### Selecting one of the crystals of space group Cmc2_1 by its maximum zone-centre phonon frequency without LO shift

Among 8 crystals of space group Cmc2_1, we look for a maximum zone-centre phonon frequency without LO shift of 634.77 cm⁻¹. A deviation of up to 20.00 cm⁻¹ is accepted. Candidates are calculated one by one with r2SCAN+D3(BJ), using the unnamed code. The table below gives the mean atomic mass of all candidates. These values are known beforehand.

| candidate | mean atomic mass (u) |
|---|---|
| GaInSeS2 | 66 |
| In2O3 | 56 |
| In2Te3 | 122 |
| In2Se3 | 93 |
| GaInTe3 | 113 |
| GaInS3 | 56 |
| GaInO3 | 47 |
| In2S3 | 65 |

Among crystals of space group Cmc2_1, earlier results link mean atomic mass and maximum zone-centre phonon frequency without LO shift: those with a higher mean atomic mass mostly have a lower maximum zone-centre phonon frequency without LO shift. This helps us pick.

We start with GaInTe3. The result is 230.77 cm⁻¹. The result is below the target. Next: a crystal with a lower mean atomic mass, namely In2O3 (56 u). Result: 641.14 cm⁻¹. That matches the target. The search stops here.